To find the pressure at which GaInSb2 (R3m) has a density of 5.52 g/cm³ (within 0.03 g/cm³), I ran PBE calculations in VASP. Only 0, 1.5, 3 and 6 GPa are available as settings for the runs.

The first run, at 0 GPa, gives 5.34 g/cm³. So far the value is too low. The next setting follows from the fact that pressure raises the density, which points to 1.5 GPa. Its result is 5.53 g/cm³. That meets the target within the tolerance, and the search ends there.